Which of 9 films with (0001) faces had a surface energy of 0.682 J/m², within 0.080 J/m²? To find out, we calculated the surface energy of one candidate at a time, using PET-MAD-S 1.6 in UPET. Before starting, we collected the mean nearest-neighbour distance of every candidate from earlier calculations, as shown in the following table.

| candidate | crystal structure | film | mean nearest-neighbour distance (Å) |
|---|---|---|---|
| Mg2PtSn(0001) | P6_3/mmc | 4.2 Å | 2.7328 |
| Sn3N4(0001) | P6_3/m | 5.2 Å | 2.0004 |
| TaSiGe(0001) | P3_212 | 13.4 Å | 2.5999 |
| NbMo3(0001) | R-3m | 4.6 Å | 2.4885 |
| GaP(0001) | R-3m | 19.1 Å | 2.3189 |
| Mg(0001) | hcp | 10.3 Å | 3.1876 |
| NaBi3(0001) | P6_3/mmc | 5.6 Å | 3.3284 |
| SiO2(0001) | P3_221 | 18.4 Å | 1.5985 |
| Ti(0001) | P6/mmm | 3.7 Å | 2.5993 |

Among films with (0001) faces, a larger mean nearest-neighbour distance had mostly gone together with a lower surface energy in earlier results. This pattern helped us decide which candidate to try. We started with Sn3N4(0001). Its surface energy was 1.730 J/m². Since the value was too high, the next candidate needed a larger mean nearest-neighbour distance. We took TaSiGe(0001) (2.5999 Å), which gave 1.969 J/m². With TaSiGe(0001) the value went the wrong way, even though the rule of thumb said otherwise. The mean nearest-neighbour distance was clearly not the only factor. We kept searching. Since the value was too high, the next candidate needed a larger mean nearest-neighbour distance. We took Mg(0001) (3.1876 Å), which gave 0.641 J/m². This was the crystal we had been looking for, so the search stopped here.